The task is to find the share of Si replaced by Ge at which the volume per atom of Si (diamond) reaches 20.331 Å³, within 0.100 Å³. We answer this with PBEsol calculations in the unnamed code. Runs can only be done at the following settings: 0, 25, 62.5, 87.5 and 100 %.

The first setting is 62.5 %, which gives 21.630 Å³. The value is above the target, but from a single run we cannot tell the direction. A second run at 87.5 % gives 22.421 Å³. From the last two runs, a linear estimate puts the target at roughly 21 %. We run at 25 %, as close as we can get, and obtain 20.633 Å³. The direction was right but the step was too small. Going on to 0 %, we get 20.053 Å³. Here the search runs out of settings. 20.331 Å³ lies between what 0 % and 25 % give, but both results are outside the tolerance. The nearer one comes from 0 %, with 20.053 Å³. A straight line between the two results suggests about 12 % as the setting that would reach the target.